**Identifying a crystal with a specified density among crystals of space group P6_3/mcm**

The aim is to find which of 12 crystals of space group P6_3/mcm has a density of 4.164 g/cm³, within 0.200 g/cm³. The density is calculated for one candidate at a time with PBE in VASP 6.6.1. Known values of mean atomic mass for each candidate are given in the table.

| candidate | mean atomic mass (u) |
|---|---|
| BaNa3 | 52 |
| GaH3 | 18 |
| CoH3 | 15 |
| Cd3O | 88 |
| ZrBr3 | 83 |
| SrLi3 | 27 |
| Mg3Cd2Te3 | 85 |
| TiTl2Te3 | 140 |
| Mg3C | 21 |
| Ge | 73 |
| Tb3InOs | 156 |
| CdSn2O3 | 66 |

Earlier results for crystals of space group P6_3/mcm show that those with a higher mean atomic mass mostly have a higher density. This was used to guide the choice.

The first candidate is TiTl2Te3, with a density of 7.120 g/cm³. Too high a value calls for a lower mean atomic mass. The next candidate, Mg3Cd2Te3 with 85 u, gives 4.375 g/cm³. A straight line through the last two results puts the target at a mean atomic mass of about 81 u. Of the candidates left, ZrBr3 comes nearest, with 83 u, and it gives 4.030 g/cm³. Since the result agrees with 4.164 g/cm³, this crystal is the one that was looked for.